A sequence of runs with PBEsol in VASP is carried out to identify the biaxial strain in the (0001) plane at which the volume per atom of ScInO3 (R32) equals 12.213 Å³ within 0.030 Å³. The settings considered here are restricted to -4.5, -3, -1.5 and 0 %.

The first run, at -4.5 %, yields 11.677 Å³. It is known that stretching a crystal usually gives it more volume. With the current value too low, the calculation was therefore repeated at -1.5 %, which yielded 12.033 Å³. From a straight line through the two most recent results, the target is expected at about 0.0 %. The run is made at 0 %, the nearest available setting, and gives 12.209 Å³. With this value, the target of 12.213 Å³ is met within the tolerance, so the search was ended after three runs.

In the table below, the runs are reproduced in the order in which they were made.

| strain (%) | volume per atom (Å³) |
|---|---|
| -4.5 | 11.677 |
| -1.5 | 12.033 |
| 0 | 12.209 |